## Locating the shear strain between [11-20] and [1-100] at which ZnS (wurtzite) attains a target minimum direct gap

We determine the shear strain between [11-20] and [1-100] at which the minimum direct gap of ZnS (wurtzite) reaches 1.84 eV to within 0.01 eV, using PBEsol calculations in ABINIT. Prior to these calculations, all structures were relaxed using PBE. Runs are available exclusively at 0, +1.2, +2.4 and +3.6 %, and no intermediate settings were examined.

Starting at 0 %, we obtain 1.93 eV. With the extreme setting yielding an excessive value in the first run, the remaining candidates all lie on a single side. The subsequent calculation at +2.4 % returns 1.87 eV. A linear estimate based on the last two runs places the target near +3.6 %. The closest setting available is +3.6 %, which yields 1.84 eV. The result agrees with 1.84 eV to within the tolerance, so the search ends here, after three runs in total.